At which strain along [110] under uniaxial stress does the volume per atom of FePd6Pt (P4/mmm) come to 14.36 Å³, within a tolerance of 0.01 Å³? Calculations with EAM, carried out in LAMMPS 22 Jul 2025, are used to answer this. Runs were possible at 0, +1.2, +2.4 and +3.6 % only, and the discussion below is confined to these settings.

At 0 %, the initial calculation yields a value of 14.31 Å³. At +1.2 %, the calculation gives 14.36 Å³. This setting was selected because the preceding value was too low and because stretching a crystal usually gives it more volume. With this result, the target of 14.36 Å³ is met within the tolerance, and the search concludes after two runs.